The aim of this part was to find the share of N replaced by As at which the density of InN (wurtzite) reached 6.124 g/cm³, within 0.070 g/cm³. To answer this, calculations were run with PBEsol in the unnamed plane-wave code. The only settings at which runs could be carried out were 0, 33.3, 66.7, 83.3 and 100 %.

The first run, at 83.3 %, gave 5.842 g/cm³. The value was below the target. Since one run could not show the direction, a second run was made at 66.7 %, which gave 6.113 g/cm³. This met the target of 6.124 g/cm³ within the tolerance, so the search was complete.